Which of 8 crystals that contain cobalt has a density of 8.3 g/cm³, within 0.2 g/cm³? Candidates are calculated one at a time with PBEsol using GPAW 26.7.0. The mean atomic masses of all candidates are known in advance. They are shown below.

| candidate | structure | mean atomic mass (u) |
|---|---|---|
| HfCo3 | Cu3Au type | 88.8 |
| MnCoCu3Pd3 | P-4m2 | 78.0 |
| Co3PtSiS2 | R-3m | 66.3 |
| CoNiF4 | P2_1/c | 32.3 |
| Co3NiSi8 | Pm-3m | 38.3 |
| CoNi3Si2 | Pmc2_1 | 48.5 |
| CoSi2 | I4/mmm | 38.4 |
| MgMn2Co | F-43m | 48.3 |

Among crystals that contain cobalt, a higher mean atomic mass usually goes with a higher density. The search uses this to pick the next candidate. The search starts with HfCo3. The result is 11.8 g/cm³. The value is too high. The next crystal, Co3PtSiS2, has a lower mean atomic mass of 66.3 u. The result is 8.4 g/cm³. This crystal meets the target. No further candidates were checked.